# Which shear strain between [100] and [001] gives TiCu (P4/nmm) the wanted mean nearest-neighbour distance

The goal is the shear strain between [100] and [001] at which TiCu (P4/nmm) has a mean nearest-neighbour distance of 2.586 Å, to within 0.002 Å. Runs use EAM in LAMMPS. Runs are only possible at the settings 0, +1.5, +3 and +4.5 %.

At 0 %, the calculation gives 2.612 Å. +3 % is tried next and gives 2.586 Å. It was the only direction left, because the first run used an extreme setting and its value was too high. This is within the tolerance, so the search ends.